For Si2GeO6 (C222), the minimum direct gap depends on the strain along [010] under uniaxial stress. The search seeks a minimum direct gap of 4.563 eV, within 0.004 eV. The calculations use GPAW 26.7.0 with PBE. Runs can be made at 0, +1, +2 and +3 % only.

A first calculation at +3 % yields 4.481 eV. A result that is too low at an extreme setting leaves settings on one side only. The search therefore continued with +1 %. This run gave 4.546 eV.

The last step went the right way but not far enough. The next run is at 0 %, further on. It gives 4.566 eV. The value is within the tolerance of the target, so the search stopped. Exactly 4.563 eV would lie at about +0.15 %, interpolated between the runs.